**Finding the biaxial strain in the (001) plane that gives MnFe7 (P2/m) the right mean nearest-neighbour distance**

Calculations with PET-OMat-S in UPET are used to track down the biaxial strain in the (001) plane at which the mean nearest-neighbour distance of MnFe7 (P2/m) comes to 2.430 Å, allowing a margin of 0.001 Å. Runs are available at 0, +1, +2 and +3 % and at no other settings.

The first run, at 0 %, gives 2.434 Å. The search began at the edge of the range, where the result turned out too high. That narrowed the options to settings on one side only, and the following run, with +2 %, gives 2.424 Å. On a linear estimate, the target lies at about +0.8 %. The nearest setting that can be used is +1 %, and it gives 2.430 Å. This is within the tolerance of the target value, so no further runs are needed.